For Li2Se (antifluorite), the volume per atom should reach 18.1 Å³, give or take 0.1 Å³. The setting varied is the biaxial strain in the (111) plane, and each run uses PBEsol in VASP. Runs are available only at the following settings: -2, -1, 0, +1 and +2 %.

Starting at 0 %, the calculation gives 17.5 Å³. Going to +1 % is the natural next step, because the value is too low and stretching a crystal usually gives it more volume. The run at +1 % gives 17.8 Å³. A linear estimate from the last two runs points to about +2.0 %. The run is made at +2 %, the nearest available setting, and yields 18.1 Å³. The result lies within the tolerance, and the search is finished.